## Searching among crystals that contain oxygen for a given band gap

Among 15 crystals that contain oxygen, which reaches a band gap of 1.0 eV to within 0.1 eV? Elk calculations with LDA, one candidate at a time, will tell. Structures were relaxed beforehand with rev-vdW-DF2. Already available for every candidate is its mean atomic mass:

```
candidate          mean atomic mass (u)
Sc2Ge2O5 (P-3m1)                  35.02
MgSnO3 (R3m)                      38.20
ZnSnO2 (P4mm)                     54.02
LiBiO2 (P4mm)                     61.98
PbO (P4/nmm)                     111.60
Zn3GeO4 (R3m)                     41.60
MgPb3O4 (I4mm)                    88.74
LiGaO2 (P4mm)                     27.17
ZnO (P6_3/mmc)                    40.69
ZnO (zinc blende)                 40.69
LiPO2 (P4mm)                      17.48
WO2 (P6_3/mmc)                    71.95
LiSbO2 (P4mm)                     40.17
SnO (P4/nmm)                      67.35
NiO (I4/mmm)                      37.35
```

The mean atomic mass serves as a guide here, since earlier results for crystals that contain oxygen show that a higher mean atomic mass mostly comes with a larger band gap.

Starting with ZnSnO2, the band gap comes out at 1.5 eV. Too high, so next comes a crystal with a lower mean atomic mass: Sc2Ge2O5, at 35.02 u. It gives 1.0 eV. This is the crystal that was looked for. Total: two runs.